# Crystals of space group P3m1 that contain carbon screened for a target density

Calculations with MACE-MPA-0 in MACE 0.3.16 are used to identify which of 13 crystals of space group P3m1 that contain carbon has a density of 2.7 g/cm³, to within 0.3 g/cm³. They are done one candidate at a time. For all candidates, the mean atomic mass is known in advance:

<table>
<tr><th>candidate</th><th>mean atomic mass (u)</th></tr>
<tr><td>TiNb3SiC3</td><td>48.8</td></tr>
<tr><td>Si20SnC3</td><td>29.9</td></tr>
<tr><td>HfMo2SiC2</td><td>70.4</td></tr>
<tr><td>Ta4SnPbC4</td><td>109.8</td></tr>
<tr><td>ZrNbC2</td><td>52.0</td></tr>
<tr><td>TaGeC2</td><td>69.4</td></tr>
<tr><td>Ga2CO</td><td>41.9</td></tr>
<tr><td>Ta2VMoC2</td><td>88.8</td></tr>
<tr><td>Ta4PtSnC4</td><td>108.6</td></tr>
<tr><td>TiSnPbC</td><td>96.4</td></tr>
<tr><td>Si8GeSn2C5</td><td>37.2</td></tr>
<tr><td>ZrHf2C2N</td><td>81.0</td></tr>
<tr><td>PtSi5SnC5</td><td>42.9</td></tr>
</table>

For crystals of space group P3m1 that contain carbon, earlier results indicate that a higher mean atomic mass mostly goes with a higher density, and the choice of candidates is guided by this.

Starting with TiNb3SiC3, the density is found to be 6.5 g/cm³. This is too high, so a crystal with a lower mean atomic mass is chosen next: Si20SnC3, with a mean atomic mass of 29.9 u. It gives 2.7 g/cm³. This crystal is therefore the one that was sought, and the search ends here.